# Which of the crystals that contain bismuth has the wanted density

Which of these 9 crystals that contain bismuth has a density of 11.99 g/cm³, within 0.30 g/cm³? We find out by calculating one candidate after another with PBEsol in VASP. Known beforehand, the mean atomic mass of the candidates:

| candidate | mean atomic mass (u) |
|---|---|
| In3Bi2Sb (P3m1) | 147 |
| Ta3BiN4O4 (Cm) | 73 |
| PtBi (NiAs type) | 202 |
| SnBi3 (R-3m) | 186 |
| BaBiBrO2 (I4mm) | 92 |
| Al5In3Bi2Sb4P2 (Cm) | 90 |
| KCrBi2O7 (C2) | 56 |
| Ga4In4Bi3SbAs4 (R3m) | 112 |
| Lu3NiPt2Bi3 (Imm2) | 178 |

Earlier results on crystals that contain bismuth link the two properties. Where the mean atomic mass is higher, the density is mostly higher as well, and this guides which candidate to try.

Ga4In4Bi3SbAs4 first. Its density is 6.28 g/cm³. Too low. So next a crystal with a higher mean atomic mass: PtBi, whose mean atomic mass is 202 u. It gives 14.82 g/cm³. The last two results, on a straight line, point to a mean atomic mass of about 172 u. Lu3NiPt2Bi3 is closest with 178 u and gives 12.97 g/cm³. Too high. So next a crystal with a lower mean atomic mass: In3Bi2Sb, whose mean atomic mass is 147 u. It gives 6.64 g/cm³. So this is where the search stops. Going by the results so far and the rule we used to pick candidates, the crystal we want should have a mean atomic mass between 147 u and 178 u. None of the untried candidates falls in that range. The closest we got was Lu3NiPt2Bi3's, at 12.97 g/cm³.